**Finding a crystal with a given band gap among crystals of space group Pmm2**

Calculations with SCAN (VASP) were run on one candidate after the other to find which of 9 crystals of space group Pmm2 has a band gap of 0.643 eV, with a tolerance of 0.040 eV. For every crystal, the structure entering these calculations had first been relaxed with r2SCAN.

Already available for all candidates is the mean atomic mass, as listed here.

| candidate | mean atomic mass (u) |
|---|---|
| NiPtW2 | 155.4 |
| Ba2ZnGeO5 | 54.7 |
| Zr3TiS8 | 48.2 |
| Si3Ge4Sn | 61.7 |
| Ti2TaWSi4 | 71.6 |
| Zr3TiSe8 | 79.4 |
| ZrHfNb2N4 | 63.9 |
| MgSnSeC | 58.5 |
| Zr3TiO8 | 37.5 |

For crystals of space group Pmm2, earlier results indicate that the band gap is mostly smaller where the mean atomic mass is higher. This relation was used to choose candidates.

1. Calculation starts with Zr3TiS8, which gives 1.120 eV.
2. Too high. A crystal with a higher mean atomic mass is chosen, Si3Ge4Sn (61.7 u), and gives 0.433 eV.
3. From a straight line through the two most recent results, the target corresponds to a mean atomic mass of roughly 57.6 u. The nearest remaining candidate, MgSnSeC (58.5 u), gives 0.616 eV.

The search thus ends with this crystal, which meets the target within the tolerance.